Among 10 crystals with the antifluorite structure, we look for one with a Young's modulus of 44.1 GPa, within 1.0 GPa. The Young's modulus is calculated with CHGNet 0.3.0 in the chgnet package for one candidate after another.

The mean nearest-neighbour distance of each candidate is known from earlier calculations and is listed below.

| candidate | mean nearest-neighbour distance (Å) |
|---|---|
| Mg2Ni | 2.65 |
| Rb2S | 3.39 |
| Rb2Te | 3.73 |
| Mg2Pd | 2.75 |
| Ga2Au | 2.69 |
| Mg2Pb | 3.01 |
| Rb2Se | 3.51 |
| Mg2Si | 2.75 |
| Mg2Sn | 2.95 |
| Mg2Ge | 2.78 |

A useful guide comes from earlier results for crystals with the antifluorite structure. Those with a larger mean nearest-neighbour distance mostly have a lower Young's modulus, so we pick candidates with this in mind.

The search opens with Mg2Ge. Its Young's modulus is 42.8 GPa.

Since we are below the target, we choose a crystal with a smaller mean nearest-neighbour distance. Mg2Pd, at 2.75 Å, gives 29.5 GPa.

Contrary to the rule of thumb, Mg2Pd took us further from the target. The mean nearest-neighbour distance is evidently not the only factor, so we carry on. We fall short of the target, so the next candidate is Mg2Ni, with a smaller mean nearest-neighbour distance of 2.65 Å. Its result is 44.0 GPa.

That is close enough to the target of 44.1 GPa, so this crystal is our answer.